Crystals of space group Amm2 that contain oxygen: picking one by its Debye temperature

Out of 12 crystals of space group Amm2 that contain oxygen, we look for one with a Debye temperature of 734 K, within 20 K, and compute the Debye temperature one candidate at a time with PBEsol in the unnamed code. Here is the mean nearest-neighbour distance for each candidate, taken from earlier calculations.

```
candidate   mean nearest-neighbour distance (Å)
Y3BiSe2O4                                 2.417
ZrGePb2O6                                 1.986
MgTiGeO5                                  1.882
Sr2HfTiO6                                 2.062
Ba2ZrGeO6                                 2.088
ScTaPb2O6                                 2.040
ScVPb2O6                                  1.949
MgZnCd2O4                                 2.029
YBi3Se2O4                                 2.453
ScNbPb2O6                                 2.030
ZrTiAl4O10                                1.869
Al4SiSnO10                                1.831
```

Among crystals of space group Amm2 that contain oxygen, a larger mean nearest-neighbour distance mostly goes with a lower Debye temperature, judging by earlier results. That guides our choice here.

The first candidate is ScNbPb2O6, which gives 347 K. That lands too low. We choose Al4SiSnO10, which has a smaller mean nearest-neighbour distance of 1.831 Å, and get 729 K. Here we find it: this is the crystal we are after.